For Bi4Te3Se3 (single layer), the electron affinity depends on the biaxial strain in its plane. Using HSE06@PBE in GPAW, we search for the biaxial strain in its plane that gives 4.806 eV, within 0.020 eV. The crystal structures were relaxed beforehand with PBE. Consider only 0, +0.75, +1.5 and +2.25 %, since runs at any other setting are not possible here.

The run at +2.25 % returns 4.920 eV.

At the outermost setting the value is too high. The remaining candidates all lie on one side, and the next is +1.5 %. This run gives 4.819 eV.

The result is within the tolerance of the target value, so no further run is needed. The search took two runs.